The goal was to find, among 8 crystals of space group Imm2, a crystal with a maximum zone-centre phonon frequency without LO shift of 412 cm⁻¹, give or take 6 cm⁻¹. Candidates were calculated one by one with r2SCAN in VASP.

The bulk modulus of the candidates had been calculated before, and the values appear in the table below.

```
candidate	bulk modulus (GPa)
TaNbP2	204.3
In3AsP2	64.1
In3Sb2As	50.2
Al3Sb2As	61.5
Al3AsP2	86.1
AlB2Sb3	81.6
In3SbAsP	53.8
Al3SbAsP	72.3
```

The choice of candidates drew on a pattern seen earlier in crystals of space group Imm2: where the bulk modulus was higher, the maximum zone-centre phonon frequency without LO shift was mostly higher as well.

The first candidate was In3AsP2, with a maximum zone-centre phonon frequency without LO shift of 326 cm⁻¹. The result fell short, so a crystal with a higher bulk modulus came next. Al3AsP2, at 86.1 GPa, gave 438 cm⁻¹. A straight line through the last two results put the target at a bulk modulus of about 81.0 GPa. Of the remaining candidates, AlB2Sb3 came nearest, with 81.6 GPa, and it gave 565 cm⁻¹. With AlB2Sb3, the result drifted away from the target, showing that the bulk modulus was not the whole story. The search carried on. Since the value was above the target, Al3SbAsP was tried next, with a lower bulk modulus of 72.3 GPa. The result was 410 cm⁻¹. The match was close enough to 412 cm⁻¹, and the search among the crystals ended with this one.